Finding the strain along [100] under uniaxial stress that gives MgSiN2 (Pna2_1) a prescribed minimum direct gap

The question to be answered is at which strain along [100] under uniaxial stress the minimum direct gap of MgSiN2 (Pna2_1) reaches 4.380 eV, within 0.008 eV. It is answered by calculations with PBEsol in VASP 6.6.1. The settings at which a calculation may be performed are restricted to 0, +1, +2 and +3 %.

At 0 %, the calculation yields 4.484 eV.
A result that is too high was obtained at the extreme setting used first. Hence only the settings on the remaining side need be considered. With +1 %, the value 4.434 eV is found.
A straight line through the last two runs reaches the target at about +2.1 %. The nearest available setting is +2 %, which gives 4.380 eV.
Since this lies within the tolerance, no further run is needed.